Solution: choosing the biaxial strain in the (0001) plane that gives MgCdTe2 (P3m1) its wanted effective hole mass

Question: which biaxial strain in the (0001) plane gives MgCdTe2 (P3m1) an effective hole mass of 0.285 mₑ, within 0.002 mₑ? It is answered by runs with PBEsol in GPAW 26.7.0. The setting must be one of -1.6, -0.8, 0 and +0.8 %, as no other runs are possible.

Starting at +0.8 %, the result is 0.402 mₑ. At the outermost setting the value was already too high. The remaining settings therefore all lie on one side, and 0 % comes next, giving 0.296 mₑ. The last step went the right way but not far enough, so the next run is at −0.8 %, further on. It gives 0.286 mₑ. Here the result meets the target of 0.285 mₑ within the tolerance, and the search is finished.